Among 11 crystals that contain oxygen, a crystal is sought whose band gap is 9.92 eV ± 0.30 eV. Candidates are calculated one by one with B3LYP in the unnamed code. The following table gives the known mean atomic mass of all candidates.

```
candidate                  mean atomic mass (u)
BeO (wurtzite)                            12.51
CdAl2O4 (spinel)                          32.91
K2O (antifluorite)                        31.40
ZnAl2O4 (spinel)                          26.19
HfIn4SiO6 (P312)                          63.49
SiO2 (P4_12_12)                           20.03
Na2O (antifluorite)                       20.66
BaZrO3 (cubic perovskite)                 55.31
TeO2 (P2_12_12_1)                         53.20
BaSnO3 (cubic perovskite)                 60.81
TaO (P6/mmm)                              98.47
```

For crystals that contain oxygen, earlier results indicate that the band gap is mostly smaller where the mean atomic mass is higher. The search uses this as a guide.

Starting with ZnAl2O4, the calculated band gap is 6.35 eV.

Since the value lies below the target, BeO is chosen for its lower mean atomic mass of 12.51 u. It yields 10.07 eV.

This crystal is the one sought, and the search ends after two runs.